**Which of the crystals of four elements meets a target density**

Which of 10 crystals of four elements has a density of 5.20 g/cm³, within 0.20 g/cm³? The density is calculated with MACE-MPA-0 in MACE 0.3.16, one candidate at a time.

The table below gives the known mean atomic mass of each candidate.

```
candidate	mean atomic mass (u)
Nb2VCN2 (Immm)	46.13
CoCu2Ag3Sn2 (R3m)	93.38
Ba2ZnBiAs (Ima2)	124.79
GaInAg2S4 (Ama2)	66.07
SiGeS3O (P1)	35.48
Zr5HfAgAu2 (Fmm2)	126.27
Ti3CoRuMo (P4mm)	66.59
LuSc2AlO6 (P4/mmm)	38.79
HfAg2PbO4 (P-3m1)	83.18
ZrHfTi2O8 (Pmmm)	41.12
```

For crystals of four elements, earlier data suggest the mean atomic mass and the density mostly rise together: a higher mean atomic mass usually means a higher density. This steers the search. First up is Ti3CoRuMo, which gives 7.60 g/cm³. That is too high, so a crystal with a lower mean atomic mass is next: SiGeS3O, whose mean atomic mass is 35.48 u. It gives 2.64 g/cm³. A straight line through the last two results puts the target at a mean atomic mass of about 51.54 u. Of the crystals left, Nb2VCN2 comes nearest, at 46.13 u, and gives 7.39 g/cm³. Using a linear estimate, a mean atomic mass of about 41.22 u should hit the target. The best match left is ZrHfTi2O8, with 41.12 u, and its result is 5.74 g/cm³. Too high, so the next pick has a lower mean atomic mass. That is LuSc2AlO6, at 38.79 u, and it comes out at 5.30 g/cm³. That matches 5.20 g/cm³ closely enough, so this crystal is the one.